**Finding the right pressure for the effective hole mass of Cs2O (R-3m)**

Our aim was to tune the pressure until the effective hole mass of Cs2O (R-3m) came within 0.050 mₑ of 1.247 mₑ. All runs were done in Quantum ESPRESSO with PBEsol. Our choice was restricted to the settings we could actually run, which were 0, 1.5, 3 and 4.5 GPa.

The first run, at 0 GPa, gives 2.197 mₑ. The value from the first run, at the extreme setting, was too high. With only one direction left to go, we moved on to 3 GPa. This run gave 1.215 mₑ. This meets the target of 1.247 mₑ within the tolerance, which ends the search. If we interpolate between our runs, the value would be exactly 1.247 mₑ at roughly 2.90 GPa.